For VInC2 (P3m1), the strain along [0001] under uniaxial stress giving a density of 5.64 g/cm³ (within 0.01 g/cm³) is determined by a series of PBE runs in Quantum ESPRESSO 7.5. No settings other than -2, -1, 0, +1 and +2 % were considered in the runs.

Starting at +1 %, a value of 5.58 g/cm³ is obtained. So far the value is too low. 0 % is tried next, since stretching a crystal usually lowers its density. It gives 5.61 g/cm³.

Linear estimation from the last two results gives about −1.0 %. At −1 %, the nearest setting available, 5.64 g/cm³ is obtained. The target is thus met within the tolerance after three runs.

All runs described above are listed below in the order in which they were made.

```
strain (%)	density (g/cm³)
1	5.58
0	5.61
-1	5.64
```